Mo (bcc): adjusting pressure to reach a chosen volume per atom

We look for the pressure that gives Mo (bcc) a volume per atom of 15.51 Å³, to within 0.01 Å³, using PET-OMat-S in UPET. We can run the calculations only at 0, 1.5, 3 and 4.5 GPa.

We start at 0 GPa and get 15.79 Å³. We know that pressure lowers the volume per atom. With the value too high, the next setting is 1.5 GPa, and it returns 15.69 Å³. The linear estimate from the last two runs points to 4.2 GPa. We run at 4.5 GPa, the closest setting we have, and get 15.51 Å³. That is within the tolerance. The search takes three runs in total.